Setting the formation energy of GeSeS (Pc) by adjustment of share of Ge replaced by Si

The task is to determine the share of Ge replaced by Si at which the formation energy of GeSeS (Pc) reaches -0.307 eV/atom, within 0.010 eV/atom. This is addressed by calculations with PET-OMAD-S+D3(BJ) in UPET. Only the following settings can be evaluated: 0, 25, 50, 75 and 100 %.

The search begins at 50 %, which gives -0.441 eV/atom. With the value too low and only one run available, the correct direction is unknown. A run at 0 % gives -0.312 eV/atom. This satisfies the tolerance, and the search is concluded.